Here we look for a biaxial strain in the (001) plane that brings the strain normal to the plane of HfVO4 (P-42_1m) to 0.827 %. The tolerance is 0.200 %. The runs use MACE-MPA-0 in MACE. Pick from -2, -1, +1 and +2 %. Those are the only settings we can run.

We start at +2 %. The result is -1.480 %. The last value was too low. Since a crystal that is stretched in a plane usually gets thinner across it, the right move is toward -1 %. The result there is 0.826 %. This is close enough to the target of 0.827 %, and we stop after two runs.